We seek, among 12 crystals of four elements, one with a maximum zone-centre phonon frequency without LO shift of 519.20 cm⁻¹ (tolerance 30.00 cm⁻¹). Candidates are calculated one by one with PBE in VASP 6.6.1.

For reference, earlier calculations provide the volume per atom of every candidate:

\begin{tabular}{lr}
\hline
candidate & volume per atom (Å³) \\
\hline
Ba2TiPbO6 (Amm2) & 15.13 \\
TiSi2SnO8 (Pmmm) & 9.86 \\
CdSiSbN (P3m1) & 21.76 \\
Al2In3BN6 (P31m) & 12.30 \\
Cs4VInP4 (I222) & 36.01 \\
GaInSbP (R3m) & 28.41 \\
CsRbClF (P4mm) & 35.65 \\
YSc2AlN4 (P4/mmm) & 11.85 \\
ZrHfGe2O8 (I-4) & 10.65 \\
CdHg3Te3S (Pmm2) & 34.08 \\
MgZn2CdS4 (Pm) & 22.25 \\
InBPN (R3m) & 14.15 \\
\hline
\end{tabular}

Earlier results suggest that, for crystals of four elements, a larger volume per atom usually comes with a lower maximum zone-centre phonon frequency without LO shift, so we choose accordingly.

1. First, Al2In3BN6: 892.69 cm⁻¹.
2. The value is too high. Moving to a larger volume per atom, MgZn2CdS4 (22.25 Å³) gives 342.86 cm⁻¹.
3. The linear estimate for the volume per atom is about 19.06 Å³. The nearest candidate left is CdSiSbN (21.76 Å³), giving 835.63 cm⁻¹.

Conclusion: the search, which took three runs, did not turn up a suitable crystal. By the guiding rule and the values obtained, the volume per atom ought to lie between 21.76 Å³ and 22.25 Å³. No untried candidate is in that range. The result nearest to it came from MgZn2CdS4, at 342.86 cm⁻¹.